# Among crystals with the half-Heusler structure, a crystal with the right effective hole mass

Calculations with mBJ in VASP, one candidate at a time, are used to find which of 8 crystals with the half-Heusler structure has an effective hole mass of 0.303 mₑ, allowing 0.020 mₑ. The structures themselves were not optimized in this step but had already been relaxed with r2SCAN.

Earlier calculations already provide the minimum direct gap of each candidate, listed in the table below.

```
candidate  minimum direct gap (eV)
HfCoBi                         1.5
TaIrGe                         1.8
TiCoBi                         1.6
ZrPtGe                         2.0
ScPdAs                         1.1
ScPdP                          1.2
TaIrSi                         1.6
TaIrSn                         1.7
```

The choice is guided by a trend seen in earlier results for crystals with the half-Heusler structure: those with a larger minimum direct gap mostly have a larger effective hole mass as well.

1. The first candidate is TaIrGe, and its effective hole mass comes out at 0.668 mₑ.
2. Being too high, the result points towards a smaller minimum direct gap, so ScPdP is tried next. Its minimum direct gap is 1.2 eV, and it yields 0.233 mₑ.
3. The result falls short, which calls for a crystal with a larger minimum direct gap. The choice falls on HfCoBi, at 1.5 eV, and the calculation gives 0.361 mₑ.

After three runs, the search ends without a match. Judging by the results gathered so far and the rule that steered the search, the crystal we are looking for should have its minimum direct gap somewhere between 1.2 eV and 1.5 eV, yet none of the candidates still untried falls in that window. The nearest result came from HfCoBi, at 0.361 mₑ.